**Locating a required minimum direct gap among crystals of space group R3m that contain phosphorus**

Among 10 crystals of space group R3m that contain phosphorus, we seek a minimum direct gap of 0.883 eV, within 0.070 eV. Each trial is one LDA calculation in CP2K.

Below, volume per atom for each candidate, taken from earlier calculations.

| candidate | volume per atom (Å³) |
|---|---|
| Ga7AsP6 | 20.1 |
| Al4Sb2AsP | 24.6 |
| Al4GaP5 | 19.9 |
| AlIn4P5 | 23.9 |
| BP | 15.4 |
| AlGa2In2P5 | 21.8 |
| Al2InBP4 | 19.0 |
| B5As2P3 | 12.1 |
| In4AsP3 | 25.6 |
| GaInAsP | 23.6 |

Earlier results for crystals of space group R3m that contain phosphorus show volume per atom and minimum direct gap mostly moving in opposite directions: a larger volume per atom, a smaller minimum direct gap. The next candidate is chosen accordingly. The search begins with GaInAsP, giving 0.285 eV. Since the value is too low, Ga7AsP6 follows, its volume per atom being smaller at 20.1 Å³. It yields 1.244 eV. Linear estimate from the last two results: a volume per atom of about 21.4 Å³. The closest remaining candidate is AlGa2In2P5, at 21.8 Å³. It gives 0.816 eV. This is the one looked for. It agrees with 0.883 eV within the tolerance.